Using PBE in GPAW, the band gap is calculated candidate by candidate until one of the 12 crystals that contain gallium comes within 0.200 eV of 3.609 eV. The geometries come from an earlier relaxation with LDA.

Already available for all candidates is the mean atomic mass, given in this table.

```
candidate     structure  mean atomic mass (u)
Sc2AlGaIn2N6         C2                  41.7
Al4GaSb5           Imm2                  78.6
TiGaNi            P-62m                  58.8
GaFe2As            P2_1                  64.1
Ga6Sb2As3P         Pmm2                  76.5
MgScGaO4            R3m                  29.0
GaAlSb2           P-4m2                  85.1
TaGaO4               P1                  52.4
Al3GaO6              R3                  24.7
Mg2Sc2AlGaO8         Pm                  25.9
Ga3AlN4              Cm                  36.5
GaGeSbS4          I-4m2                  56.1
```

The choice of candidates follows a pattern seen in earlier results for crystals that contain gallium: a higher mean atomic mass mostly comes with a smaller band gap.

The first candidate is GaGeSbS4, and its band gap comes out as 0.000 eV. That is too low, so a crystal with a lower mean atomic mass comes next: Al3GaO6, with 24.7 u. It gives 5.160 eV. The last two results, joined by a straight line, point to a mean atomic mass near 34.1 u. Next is Ga3AlN4, whose mean atomic mass of 36.5 u is the closest remaining. The result is 2.704 eV. By a linear estimate from the last two results, the target corresponds to a mean atomic mass of about 32.2 u. Among those left, MgScGaO4 is nearest with 29.0 u. It gives 3.516 eV. With this result, the search has found its crystal.